### Which biaxial strain in the (010) plane gives Ga3Sb2P (Imm2) the band gap we want?

At which biaxial strain in the (010) plane does the band gap of Ga3Sb2P (Imm2) reach 0.499 eV, within 0.001 eV? I answer this with r2SCAN+rVV10 calculations in VASP 6.6.1. You can choose among -3.6, -2.4, -1.2 and 0 %, since these are the settings at which runs can be done.

My first run, at 0 %, gives 0.501 eV. Too high on the first run, at a setting that cannot be pushed further: so the remaining candidates all lie on one side. The next run uses -1.2 % and gives 0.496 eV. I have to stop without a setting that fits. -1.2 % and 0 % sit next to each other and bracket 0.499 eV, but each result is outside the tolerance. Of the two, 0 % comes closest at 0.501 eV. On a straight line between them, the target would be met at about -0.5 %.